The aim is to find which of 14 crystals of space group P3m1 has a maximum zone-centre phonon frequency without LO shift of 372.86 cm⁻¹, within 10.00 cm⁻¹. The maximum zone-centre phonon frequency without LO shift is calculated with rev-vdW-DF2 in CP2K, one candidate at a time.

Earlier calculations provide the bulk moduli below for the candidates.

| candidate | bulk modulus (GPa) |
|---|---|
| ScInN2 | 132.5 |
| TaPtSnS6 | 46.6 |
| Mo4Te5SeS2 | 44.7 |
| InBSbN | 83.1 |
| Ag2PbBiI | 29.5 |
| Ti2Se3S | 41.4 |
| NbMoSe3S | 49.8 |
| K2Pb2SbP | 21.1 |
| MoSnTe4 | 27.1 |
| Ag2PbPI | 39.0 |
| PtSnS4 | 43.4 |
| MoSeS | 49.2 |
| K2Sn2SbP | 24.7 |
| Zr2Se3S | 36.1 |

For crystals of space group P3m1, earlier results show bulk moduli and maximum zone-centre phonon frequencies without LO shift rising together in most cases, and the choice of candidates follows this.

1. The maximum zone-centre phonon frequency without LO shift of MoSnTe4, the first candidate, comes out as 213.94 cm⁻¹.
2. The value is below the target. A candidate with a higher bulk modulus, NbMoSe3S at 49.8 GPa, gives 376.22 cm⁻¹.

This crystal satisfies the target within tolerance and is the one sought.